Our question is at what strain along [001] under uniaxial stress the density of PtMo (Pmma) reaches 16.06 g/cm³, allowing a tolerance of 0.01 g/cm³. To answer it, we run calculations with OFR2 in VASP. Only -1, -0.5, 0, +0.5 and +1 % are available as settings for the runs, and any answer must be chosen from among them.

We begin with a first run at 0 %, which gives 16.15 g/cm³. With a value that is too high, we can use what physics tells us to pick the next setting. In this case stretching a crystal usually lowers its density, which points toward +0.5 %, and that setting gives 16.10 g/cm³. Using a straight line through the last two points, we estimate that the target lies at about +0.90 %. The run at +1 %, the nearest available setting, yields 16.06 g/cm³. That is close enough to 16.06 g/cm³, so the answer is +1 %, where the value is 16.06 g/cm³. Altogether we needed three runs.